Finding among crystals that contain tellurium a crystal with a target minimum direct gap

We searched among 11 crystals that contain tellurium for one with a minimum direct gap of 2.213 eV, within 0.060 eV, calculating the minimum direct gap of one candidate at a time with PBE in VASP. Before any runs were made, the mean atomic mass of every candidate was available, and the table listed it.

```
candidate    structure  mean atomic mass (u)
Li2AlGaTe4         I-4                 77.62
Zn3CdTe4          Amm2                102.37
Zn5CdTe6          P3m1                100.41
Te5Se               P2                119.50
Ba4TeSe3         Pm-3m                114.23
Zn2Cd3HgTe6         Cm                119.51
CaTe2             Pa-3                 98.43
V2Te2O9           Fdd2                 38.54
BeCd2TeSe2        P3m1                 86.56
TeSe2         P4_32_12                 95.18
Zn8Te3Se3S2         Pm                 75.43
```

For crystals that contain tellurium, earlier results indicated that a higher mean atomic mass mostly went with a smaller minimum direct gap. We used this to choose among the candidates. The search started with BeCd2TeSe2. Its minimum direct gap was 0.919 eV. The last value fell short of the target, so V2Te2O9, with its lower mean atomic mass of 38.54 u, was calculated next, giving 2.228 eV. This crystal met the target within the tolerance, and the search ended after two runs.